The target is a density of 5.09 g/cm³ for LiLaTi2O6 (I-42m), with a tolerance of 0.01 g/cm³. We vary the pressure and compute each setting with PET-OMAD-S in UPET. Runs are possible only at 0, 3, 6 and 9 GPa, and the search therefore stays within this set.

Starting at 0 GPa, we find 5.01 g/cm³.

The current value is too low. Since pressure raises the density, the search moves to 6 GPa, which gives 5.19 g/cm³.

A linear estimate from the last two runs places the target near 2.7 GPa. We run at 3 GPa, the closest setting available, and obtain 5.10 g/cm³.

This lies within the tolerance, and the search ends after three runs.